To identify which of 12 films that contain germanium reaches an electron affinity of 3.786 eV within 0.100 eV, the electron affinity is calculated candidate by candidate with WC as implemented in SIESTA. The calculations were carried out on structures that had already been relaxed with PBEsol.

The following table lists the candidates together with their band gap, taken from earlier calculations.

```json
[
  {"candidate": "Li4SiGeO6(010)", "crystal structure": "Cm", "film": "4.7 Å", "band gap (eV)": 4.13},
  {"candidate": "SiGeN2O(001)", "crystal structure": "P2_1", "film": "14.4 Å", "band gap (eV)": 2.80},
  {"candidate": "Ge3Sn(110)", "crystal structure": "C2/m", "film": "8.0 Å, H-capped", "band gap (eV)": 1.13},
  {"candidate": "SiGe(110)", "crystal structure": "zinc blende", "film": "3.9 Å, H-capped", "band gap (eV)": 2.21},
  {"candidate": "SnGeSiC(11-20)", "crystal structure": "R3m", "film": "3.7 Å", "band gap (eV)": 0.82},
  {"candidate": "Ge3N4(0001)", "crystal structure": "P6_3/m", "film": "4.6 Å", "band gap (eV)": 0.47},
  {"candidate": "GeSn2Te2Se(11-20)", "crystal structure": "P3m1", "film": "4.3 Å", "band gap (eV)": 0.88},
  {"candidate": "SiGe2Br(001)", "crystal structure": "–", "film": "10 Å, H-capped, Br at the surface", "band gap (eV)": 0.67},
  {"candidate": "SiGeO4(110)", "crystal structure": "C222_1", "film": "5.0 Å", "band gap (eV)": 4.18},
  {"candidate": "SiGe2F(001)", "crystal structure": "–", "film": "10 Å, H-capped, F at the surface", "band gap (eV)": 0.64},
  {"candidate": "TiGeO4(010)", "crystal structure": "Cmmm", "film": "12.9 Å", "band gap (eV)": 1.30},
  {"candidate": "SiGe2H(001)", "crystal structure": "–", "film": "10 Å, H-capped, H at the surface", "band gap (eV)": 0.93}
]
```

In earlier results for films that contain germanium, crystals with a larger band gap were mostly found to have a smaller electron affinity, and this was taken into account in choosing the next candidate. For SiGeN2O(001), the first crystal calculated, the electron affinity comes out as 3.626 eV. This result is too low, so a crystal with a smaller band gap is taken next: SiGe(110), with a band gap of 2.21 eV. It gives 2.761 eV. For SiGe(110), the result departs from the target rather than approaching it, which shows that the band gap does not fully determine the outcome. The search proceeds. To raise the result, a crystal with a smaller band gap is selected: Ge3Sn(110) (1.13 eV). Its calculation yields 3.522 eV. A straight line through the last two results places the target at a band gap of about 0.76 eV. Of the remaining candidates, SnGeSiC(11-20) comes nearest (0.82 eV) and gives 4.023 eV. A linear estimate from the two most recent results suggests a band gap of roughly 0.97 eV. The closest candidate left is SiGe2H(001), at 0.93 eV, which yields 3.569 eV. The value is too low, and GeSn2Te2Se(11-20), having a smaller band gap of 0.88 eV, is therefore examined. It gives 3.801 eV. The target of 3.786 eV is reached within the tolerance, and the search was completed after six runs with this crystal.